### Worked example: the biaxial strain in the (001) plane at which GaAs (zinc blende) reaches a given in-plane stress

We wish to know the biaxial strain in the (001) plane at which the in-plane stress of GaAs (zinc blende) comes to -3.68 GPa, give or take 0.40 GPa. Calculations with bond-order, carried out in LAMMPS 22 Jul 2025, will settle the question. Runs are available at -3, -1.5, +1.5 and +3 % only, so the answer must be sought among these settings.

The first run, at +3 %, gives 3.44 GPa. It is known that more stretching needs more tensile stress. With the present result too high, that points us towards -1.5 %, and the calculation there gives -1.90 GPa. A straight line through the last two runs reaches the target at about -3.0 %. The nearest available setting is -3 %, which gives -3.91 GPa. That result is close enough to the target of -3.68 GPa, and the search ends after three runs.